Picking one of the crystals of space group Imm2 by its Fermi velocity

This section searches 11 crystals of space group Imm2 for one with a Fermi velocity of 2.000 ×10⁵ m/s. A deviation of 0.070 ×10⁵ m/s is allowed. Each candidate is calculated separately with PBE in FLEUR MaX-R8.1. Before these calculations, all structures were relaxed with PBEsol. The following table gives the mean atomic mass of each candidate, which is already known.

```
candidate  mean atomic mass (u)
TaWC2                        97
CoNiRu                       73
VWN2                         66
WMoC2                        76
Co2CuRu                      71
VNiAg                        73
VNiPt                       102
TaNbC2                       74
TiNiPt                      101
CoNiCu                       60
ZrVN2                        43
```

Among crystals of space group Imm2, a higher mean atomic mass mostly goes with a higher Fermi velocity. This is known from earlier results. It helps us choose the next candidate. The search begins with TiNiPt. Its Fermi velocity is 3.189 ×10⁵ m/s. Since the value is too high, the search moves to a lower mean atomic mass. The next candidate is TaNbC2, with 74 u. It gives 3.265 ×10⁵ m/s. Against the rule of thumb, TaNbC2 moved the result away from the target. This shows that the mean atomic mass is not all that counts. The search is not finished yet. Since the value is too high, the search moves to a lower mean atomic mass. The next candidate is ZrVN2, with 43 u. It gives 1.998 ×10⁵ m/s. This crystal meets the target. No further candidates need to be checked.